## Finding the pressure that gives TiMoCN (R3m) a chosen lattice parameter a

At which pressure does the lattice parameter a of TiMoCN (R3m) reach 2.985 Å, within 0.001 Å? Calculations with PBEsol in Quantum ESPRESSO answer the question. Calculations are available only at 0, 3, 6 and 9 GPa.

At 6 GPa, the first calculation gives 2.994 Å.

The value found up to this point is too high. Pressure usually shortens the lattice parameters, so the search moves to 9 GPa, where the result is 2.986 Å. This meets the target of 2.985 Å within the tolerance, which ends the search.